At which strain along [001] under uniaxial stress does the mean nearest-neighbour distance of BAs (zinc blende) reach 2.0794 Å, to within 0.0006 Å? Calculations with r2SCAN in GPAW can answer that. Not every setting is open to calculation. Runs can be carried out at 0, +0.8, +1.6 and +2.4 % only.

To begin with, a calculation at +0.8 % yields 2.0754 Å. The result so far is too low, and physics points the way: stretching a crystal usually moves its atoms apart. Moving accordingly to +2.4 % gives 2.0829 Å.

A straight line through the last two runs reaches the target at about +1.65 %. The nearest available setting is +1.6 %, which gives 2.0791 Å. This lands close enough to the target of 2.0794 Å, and the search stops there.